# Searching crystals that contain phosphorus for a given maximum zone-centre phonon frequency without LO shift

Our target is a maximum zone-centre phonon frequency without LO shift of 601.7 cm⁻¹, within 20.0 cm⁻¹, among 13 crystals that contain phosphorus. The maximum zone-centre phonon frequency without LO shift is calculated one crystal at a time with PET-OMAD-S in UPET 0.3.1. The mean atomic mass is already known for every candidate, as listed below.

| candidate | mean atomic mass (u) |
|---|---|
| YZn3As2P (P-6m2) | 66.55 |
| Al4AsP3 (P-4m2) | 34.47 |
| Na2PbPBr (Cmmm) | 72.81 |
| GaIn4BP6 (Cm) | 60.47 |
| WBiP (Pmn2_1) | 141.26 |
| InB5P6 (Cm) | 29.56 |
| In4As3P (I-42m) | 89.38 |
| In6BAs2P5 (I4mm) | 71.75 |
| In2PBr (Pmn2_1) | 85.13 |
| Cu6AsP (P4/mmm) | 60.90 |
| Al5As2P3 (R3m) | 37.77 |
| Ga2BAs2P (Imm2) | 55.18 |
| Ga2InSbP2 (P3m1) | 73.00 |

Among crystals that contain phosphorus, a higher mean atomic mass mostly goes with a lower maximum zone-centre phonon frequency without LO shift, according to earlier results. That helps us pick the next candidate.

Starting with In4As3P, we get 304.1 cm⁻¹. Below the target, so we choose Ga2BAs2P, whose mean atomic mass of 55.18 u is lower, and obtain 611.6 cm⁻¹. This is the crystal we were looking for, found after two runs.